**Search over biaxial strain in the (110) plane for a target minimum direct gap of KLaSn2O6 (P4/mmm)**

This search looked for the biaxial strain in the (110) plane that brought the minimum direct gap of KLaSn2O6 (P4/mmm) to 2.192 eV, within 0.020 eV, using LDA calculations in Quantum ESPRESSO 7.5. No runs were possible at settings other than 0, +0.5, +1 and +1.5 %.

A first run was made at 0 %, giving 2.300 eV. Starting from an extreme setting gave a value that was too high. With every remaining setting on one side, +0.5 % was tried next, and the result was 2.199 eV. This met the target within the tolerance. In all, two runs were made.